This search looks for the thickness of a hydrogen-capped film with (10-10) faces at which SiC (wurtzite) has a band gap of 4.4 eV, within 0.1 eV. Each run uses HSE06@PBE in GPAW 26.7.0. The crystal structures were relaxed with PBEsol before these calculations. Runs are available only at 5.3, 8, 10.7 and 13.3 Å.

The first setting is 10.7 Å. It gives 3.7 eV. This lies below the target. A single run cannot show the trend, so the next run is at 13.3 Å. The result is 3.6 eV. The value moved away from the target. So the next run is at 8 Å, in the other direction. It gives 4.0 eV. The last step went the right way but not far enough. The next run is at 5.3 Å. It gives 4.4 eV. No further runs are needed. The tolerance is met.